For ScCu2 (I4/mmm), the pressure giving a maximum zone-centre phonon frequency without LO shift of 298 cm⁻¹ within 2 cm⁻¹ is located with PBEsol calculations in VASP 6.6.1. The settings available for runs are limited to 0, 5, 10 and 15 GPa.

The calculation at 0 GPa yields 266 cm⁻¹. With the end of the range already tried and found too low, the remaining settings all lay on one side. Of these, 5 GPa was chosen next. It gave 283 cm⁻¹. A straight line through the last two runs reaches the target at about 9.4 GPa. The nearest available setting is 10 GPa, which gives 299 cm⁻¹. The target of 298 cm⁻¹ is thus met within the tolerance, and the search is concluded after three runs.